AlN (rock salt): mean nearest-neighbour distance as controlled by biaxial strain in the (001) plane

The question addressed here is what biaxial strain in the (001) plane gives AlN (rock salt) a mean nearest-neighbour distance of 2.027 Å, to within 0.004 Å. Each step is a calculation with PBE, carried out in Quantum ESPRESSO. The available settings are limited to -3, -2, -1 and 0 %.

The search begins at 0 %, which yields 2.038 Å. The current value is too high, and stretching a crystal usually moves its atoms apart. The search therefore continued with -1 %, which produced 2.018 Å. The search closes with no setting found. -1 % gives the closest result, 2.018 Å, and is one of the two neighbouring settings -1 % and 0 % whose results bracket 2.027 Å. Joining those results with a straight line gives about -0.5 % for the target.